## Selecting from crystals that contain magnesium by minimum optical phonon frequency

Task: among 13 crystals that contain magnesium, identify one whose minimum optical phonon frequency is 301.35 cm⁻¹ to within 7.00 cm⁻¹. The minimum optical phonon frequency is obtained with r2SCAN calculations in VASP, one crystal at a time. Earlier calculations give the volume per atom of each candidate, listed below.

```json
[
  {"candidate": "Ca2MgSe3 (P-3m1)", "volume per atom (Å³)": 24.205},
  {"candidate": "MgHgTeSe (P3m1)", "volume per atom (Å³)": 31.428},
  {"candidate": "Mg2PCl (P-6m2)", "volume per atom (Å³)": 22.485},
  {"candidate": "MgCdO2 (Pmmn)", "volume per atom (Å³)": 11.306},
  {"candidate": "Mg3Te2Se (Imm2)", "volume per atom (Å³)": 31.002},
  {"candidate": "YbMg2Sb2 (P-3m1)", "volume per atom (Å³)": 28.032},
  {"candidate": "Mg3BiAs2P (P-6m2)", "volume per atom (Å³)": 29.504},
  {"candidate": "MgSiN2 (I-42d)", "volume per atom (Å³)": 10.541},
  {"candidate": "KMgSb (P4/nmm)", "volume per atom (Å³)": 31.951},
  {"candidate": "K2Mg2SbP (P4mm)", "volume per atom (Å³)": 28.372},
  {"candidate": "Mg2Ge (Pnma)", "volume per atom (Å³)": 19.828},
  {"candidate": "CaMg2N2 (P-3m1)", "volume per atom (Å³)": 13.075},
  {"candidate": "MgHgS2 (R-3m)", "volume per atom (Å³)": 24.081}
]
```

In earlier results for crystals that contain magnesium, the volume per atom and minimum optical phonon frequency mostly move in opposite directions, a larger volume per atom going with a lower minimum optical phonon frequency. This shapes the choice.

1. Candidate 1 is Mg3BiAs2P, with a minimum optical phonon frequency of 26.20 cm⁻¹.
2. Too low. We therefore take MgSiN2, whose volume per atom is smaller (10.541 Å³), and obtain 304.46 cm⁻¹.

Result: MgSiN2 gives 304.46 cm⁻¹, which meets the target. Two runs were needed in all.